Using r2SCAN in the unnamed plane-wave code, I searched for the strain along [010] under uniaxial stress at which La3Sc (Imm2) has a transverse strain of -0.3 %, within 0.1 %. Keep in mind that calculations could only be done for -2.4, -1.2, +1.2 and +2.4 %.

The first run, at -1.2 %, gives 0.3 %. The value so far is too high. Since a crystal that is stretched in one direction usually shrinks across it, the next setting to try is +1.2 %, which gave -0.3 %. With that, the target is met within tolerance and no further runs are needed.